Our task is to find, among 13 crystals that contain iridium, a crystal whose Debye temperature equals 243 K within 9 K. Calculations with PET-OMAD-S in UPET are carried out for one candidate at a time.

Earlier work has established the volume per atom of all candidates. The values are as follows.

```json
[
  {"candidate": "Ir3Ru", "structure": "Cu3Au type", "volume per atom (Å³)": 13.861},
  {"candidate": "Pd3Ir", "structure": "Cu3Au type", "volume per atom (Å³)": 14.312},
  {"candidate": "Y2CuIr", "structure": "P4/mmm", "volume per atom (Å³)": 19.602},
  {"candidate": "LiAl2Ir", "structure": "Heusler", "volume per atom (Å³)": 13.433},
  {"candidate": "LaIr2", "structure": "cubic Laves", "volume per atom (Å³)": 18.723},
  {"candidate": "Al4RhIr3", "structure": "Im-3m", "volume per atom (Å³)": 13.294},
  {"candidate": "Ag3Ir3W4Mo2", "structure": "Pm", "volume per atom (Å³)": 15.142},
  {"candidate": "Ni3IrSi8", "structure": "Pm-3m", "volume per atom (Å³)": 13.570},
  {"candidate": "CaIrSi3", "structure": "I4mm", "volume per atom (Å³)": 17.100},
  {"candidate": "RhIr3", "structure": "Cu3Au type", "volume per atom (Å³)": 13.902},
  {"candidate": "Cu2Ir", "structure": "P-3m1", "volume per atom (Å³)": 12.514},
  {"candidate": "AlCuIr", "structure": "half-Heusler", "volume per atom (Å³)": 14.875},
  {"candidate": "Pt3Ir", "structure": "Cu3Au type", "volume per atom (Å³)": 14.763}
]
```

Among crystals that contain iridium, a larger volume per atom has mostly gone together with a lower Debye temperature in earlier results. We use this tendency to choose among the candidates.

We begin with CaIrSi3, for which the calculation gives 314 K. As the result is too high, we proceed to LaIr2, whose volume per atom of 18.723 Å³ is larger. The calculation gives 238 K. This crystal is therefore the one sought, and the search ends here.